We looked for the strain along [100] under uniaxial stress that brings the volume per atom of ZrTiNbN3 (Imm2) to 10.890 Å³, with a tolerance of 0.008 Å³, using PBE in SIESTA. Our choice was restricted to the settings we could actually run, which were -2.25, -1.5, -0.75 and 0 %.

We started at -1.5 % and got 10.865 Å³. Since stretching a crystal usually gives it more volume and our value was too low, it made sense to try 0 % next. That run gave 10.944 Å³. Drawing a straight line through the last two results puts the target near -1.03 %, so we ran the closest available setting, -0.75 %, and got 10.904 Å³. We could not find a setting that hits 10.890 Å³ within the tolerance. It sits between the results of the neighbouring settings -1.5 % and -0.75 %. Of these, -0.75 % comes closest with 10.904 Å³. Drawing a straight line between them suggests the target would be reached at about -1.02 %.